**A target lattice parameter a among crystals with the cubic perovskite structure that contain fluorine**

Task: among 8 crystals with the cubic perovskite structure that contain fluorine, find one whose lattice parameter a is 4.00 Å, within 0.02 Å. Candidates are computed one after another. We use PET-OMAD-S in UPET.

For every candidate, the mean atomic mass is already known. It is listed below.

```
candidate  mean atomic mass (u)
NaMgF3                    20.86
KMgF3                     24.08
RbCaF3                    36.51
CsHgF3                    78.10
RbMgF3                    33.35
CsMgF3                    42.84
KCaF3                     27.23
CsCaF3                    46.00
```

The choice rests on earlier results for crystals with the cubic perovskite structure that contain fluorine. There, a higher mean atomic mass mostly comes with a larger lattice parameter a.

We start with CsHgF3. The result is 4.57 Å.

Too high. The next candidate needs a lower mean atomic mass. We take RbCaF3, at 36.51 u. The result is 4.44 Å.

The result lies above the target. So we move to a lower mean atomic mass. NaMgF3, with 20.86 u, gives 3.91 Å.

A straight line through the last two results puts the target at a mean atomic mass of about 23.52 u. Among those left, KMgF3 comes nearest, at 24.08 u. It gives 3.99 Å.

This matches the target of 4.00 Å. The crystal sought is found after four runs.